### Setting the strain along [100] under uniaxial stress to obtain a target mean nearest-neighbour distance for Mo4Se7S (Pm)

In this exercise we ask at which strain along [100] under uniaxial stress the mean nearest-neighbour distance of Mo4Se7S (Pm) reaches 2.487 Å, within 0.001 Å. We answer the question with PBE+D3(BJ) calculations in GPAW. The set of possible settings is fixed: runs can be made at -2.4, -1.2, 0, +1.2 and +2.4 %, but not at any other value.

Our first run is at 0 %, and it comes out at 2.493 Å. Our current result is too high, and we know that stretching a crystal usually moves its atoms apart. This tells us which side of the range to search, and the next run, with -1.2 %, gives 2.486 Å. This result is within the tolerance, which completes the search.